This section looks for the strain along [001] under uniaxial stress that brings the transverse strain of PbTe (rock salt) to -0.12 % within 0.01 %. Each run is a revPBE calculation in GPAW. The settings we are able to run are -2, -1, +1 and +2 %, and no others.

The first run, at +1 %, gives -0.06 %.

The result so far is too high. Since a crystal that is stretched in one direction usually shrinks across it, the next run uses +2 %, which gives -0.12 %.

With -0.12 % at +2 %, we are within tolerance, so the search ends here after two runs.